**Looking through crystals of space group Fmm2 that contain nitrogen for a set value of Young's modulus**

Our target is a Young's modulus of 213.9 GPa, within 10.0 GPa, among 10 crystals of space group Fmm2 that contain nitrogen. The Young's modulus is calculated one crystal at a time with PET-OMat-S in UPET 0.3.1. We start from known values. Earlier calculations give the following formation energies:

```
candidate    formation energy (eV/atom)
TaV7N8                            -1.21
Y2Sc4GaInN8                       -1.33
TaW7N8                            -0.34
Al2Ga2PN3                         -0.69
Al2Ga2P3N                         -0.54
GaIn3As2N2                         0.03
Al2B2P3N                          -0.32
Cr2WMoN4                          -0.43
In8AsN7                            0.08
Ga3InAs2N2                        -0.07
```

Earlier results for crystals of space group Fmm2 that contain nitrogen show that those with a higher formation energy mostly have a lower Young's modulus. We use this to guide the choice.

The first candidate is Ga3InAs2N2, and its Young's modulus comes out as 107.4 GPa. The value is too low. Going to a lower formation energy, the next candidate is Cr2WMoN4 at -0.43 eV/atom, giving 378.1 GPa. A straight line through the last two results puts the target at a formation energy of about -0.21 eV/atom. Of those left, Al2B2P3N comes nearest (-0.32 eV/atom), and it gives 205.5 GPa. This is the crystal we were looking for, found after three runs.